I looked for the biaxial strain in the (001) plane at which the strain normal to the plane of Nb3Ag2TeS6 (Amm2) reaches −1.6 %, within 0.2 %, by calculating it with r2SCAN in VASP. Only -3, -1.5, +1.5 and +3 % can be used as settings.

At +1.5 %, the first calculation yields −0.8 %. The value so far is too high. Since a crystal that is stretched in a plane usually gets thinner across it, I moved to +3 %, which gave −1.6 %. This falls within the tolerance, which ends the search after two runs.